The 12 crystals of space group P-6m2 are searched for a Debye temperature of 465 K, within 10 K, by calculating one candidate at a time with PET-OMat-S in UPET 0.3.1. The mean nearest-neighbour distance of each candidate is known from earlier calculations:

| candidate | mean nearest-neighbour distance (Å) |
|---|---|
| TiTaN2 | 2.1655 |
| Co3Ag | 2.4832 |
| Fe12SnPbBi2 | 2.5543 |
| MnIn2FeO6 | 2.0265 |
| YMg | 3.3287 |
| Ti2PI | 2.6004 |
| HfTa2N3 | 2.2535 |
| Hf6VSiC4 | 2.3706 |
| In2AgAuPd2 | 2.7580 |
| Ag4PtIr3 | 2.7587 |
| TiAgPt2 | 2.7212 |
| TiIn2CoN4 | 2.0506 |

The choice is guided by earlier results for crystals of space group P-6m2: where the mean nearest-neighbour distance is larger, the Debye temperature is mostly lower.

The search starts with Ti2PI, whose Debye temperature comes out as 405 K. The result is too low, so Hf6VSiC4 follows, with a smaller mean nearest-neighbour distance of 2.3706 Å. It yields 410 K. This is too low, so a crystal with a smaller mean nearest-neighbour distance comes next: HfTa2N3, with 2.2535 Å. It gives 464 K. With the result inside the tolerance of the target, this crystal is the one sought. The search took three runs.